Searching crystals of space group P3m1 for a given elastic constant C12

Among 12 crystals of space group P3m1, which one has an elastic constant C12 of 114 GPa to within 3 GPa? I find out by calculating candidates one by one with SevenNet-l3i5+D3(BJ), in SevenNet. Earlier calculations give the following values of mean nearest-neighbour distance for the candidates.

| candidate | mean nearest-neighbour distance (Å) |
|---|---|
| Pb2I3Br | 3.1777 |
| Ga4Se3S | 2.4366 |
| W2Mo2SeS7 | 2.4176 |
| AlIn3N4 | 2.0582 |
| Al4Te2SeS | 2.5249 |
| Ge2SeS3 | 2.4387 |
| ZnCd3Te2Se2 | 2.6563 |
| LaAgSeO | 2.4558 |
| MgHgS2 | 2.4727 |
| GeSeS | 2.4733 |
| GaIn5Se5S | 2.6052 |
| CdPb2I6 | 3.1617 |

In earlier results for crystals of space group P3m1, crystals with a larger mean nearest-neighbour distance mostly had a lower elastic constant C12. I rely on this when picking the next candidate.

1. ZnCd3Te2Se2 comes first and gives 41 GPa.
2. That is too low, so I turn to a crystal with a smaller mean nearest-neighbour distance: AlIn3N4, whose mean nearest-neighbour distance is 2.0582 Å. It gives 112 GPa.

So this is the crystal the search was meant to find.